Finding the pressure that gives NiSi (Pnma) the wanted mean nearest-neighbour distance

To find the pressure that brings the mean nearest-neighbour distance of NiSi (Pnma) to 2.2617 Å, within a tolerance of 0.0010 Å, a sequence of r2SCAN calculations was run with GPAW. Because runs can be performed only at 0, 2, 4, 6 and 8 GPa, the discussion that follows is confined to these settings.

A calculation at 0 GPa provides the starting value of 2.2673 Å.

The result so far was too high, and since pressure usually brings the atoms closer together, the next run used 4 GPa, which gave 2.2559 Å.

A linear estimate based on the two latest runs gives roughly 2.0 GPa, and the calculation at the closest available setting, 2 GPa, returns 2.2614 Å.

This lies within the tolerance, and the search ended there.